This section reports on a search for the strain along [0001] under uniaxial stress at which GaAlAs2 (P3m1) attains a basal-plane lattice thermal conductivity at 300 K of 31.31 W/(m K), with a tolerance of 0.10 W/(m K). All runs use PET-OMAD-S in UPET 0.3.1. Runs are possible at 0, +1.2, +2.4 and +3.6 % and at no other settings.

The initial run was made at 0 % and produced 32.28 W/(m K).

The first run used the setting at one end of the range, and its value came out too high. That leaves only the settings on one side, so +2.4 % is tried next. It gives 29.94 W/(m K).

A linear estimate from the last two results places the target at about +1.0 %. The run was made at +1.2 %, the closest setting available, and yielded 31.36 W/(m K).

The search is therefore complete, having required three runs in total.

The following table records each of these runs in the sequence in which it was performed.

| strain (%) | basal-plane lattice thermal conductivity at 300 K (W/(m K)) |
|---|---|
| 0 | 32.28 |
| 2.4 | 29.94 |
| 1.2 | 31.36 |